This search looks among 14 crystals that contain arsenic for one whose maximum zone-centre phonon frequency without LO shift is 974.8 cm⁻¹ within 30.0 cm⁻¹, calculating candidates one by one with HSE06 in the unnamed plane-wave code. For each candidate, the volume per atom has already been calculated, and these values are collected in the following table.

| candidate | structure | volume per atom (Å³) |
|---|---|---|
| InAsF6 | R-3 | 16.9 |
| ZnGeAs2 | I-42d | 22.8 |
| Cd2Sn2AsP3 | C2 | 26.2 |
| MgSiAs2 | I-42d | 23.4 |
| ZnSnAs2 | I-42d | 25.5 |
| SrIrAs | P6_3/mmc | 23.2 |
| Cu3As | ReO3 type | 24.2 |
| Ta6As5P | P-62m | 16.9 |
| MgAs2O6 | C2/m | 12.6 |
| MgGeAs2 | I-42d | 24.7 |
| AlB3As3N | P3m1 | 13.6 |
| MgSn2As2 | R-3m | 24.1 |
| BeCdSi2As4 | I-4 | 21.3 |
| Cu3AsS4 | P-43m | 18.4 |

For crystals that contain arsenic, earlier results indicate that the maximum zone-centre phonon frequency without LO shift is mostly lower where the volume per atom is larger, and the search made use of this.

The search starts with Cu3As, for which the maximum zone-centre phonon frequency without LO shift is 319.8 cm⁻¹. To raise the result, we choose a crystal with a smaller volume per atom, MgAs2O6 at 12.6 Å³, which gives 991.3 cm⁻¹. Its value matches the target of 974.8 cm⁻¹ within the tolerance, so this crystal is the one the search was looking for.